Which of 11 crystals of space group P31m that contain nitrogen has a band gap of 1.893 eV, within 0.090 eV? We calculate the band gap of one candidate at a time with PBEsol in VASP. Earlier work has calculated the mean nearest-neighbour distance for all candidates. The table lists them.

```
candidate    mean nearest-neighbour distance (Å)
Ga6PN5                                     1.982
Sc2AlGa3P5N                                2.237
Ta2Nb3WC3N3                                2.177
AlIn5N6                                    2.043
ScAl3In2N6                                 1.948
Zr3Hf3C5N                                  2.290
YSc3In2B3N9                                1.822
GaIn5N6                                    2.067
Ga3InBi2N6                                 2.036
TaNb5C3N3                                  2.194
Al2GaB3N6                                  1.645
```

In earlier results for crystals of space group P31m that contain nitrogen, candidates whose mean nearest-neighbour distance is larger mostly have a band gap that is smaller. This guides which one the search tries.

For Ga3InBi2N6, the first candidate, the calculation returns 0.000 eV. To raise the value, we try YSc3In2B3N9, with a mean nearest-neighbour distance of 1.822 Å, which is smaller. It returns 1.880 eV. With 1.880 eV, YSc3In2B3N9 hits the target of 1.893 eV. The search takes two runs.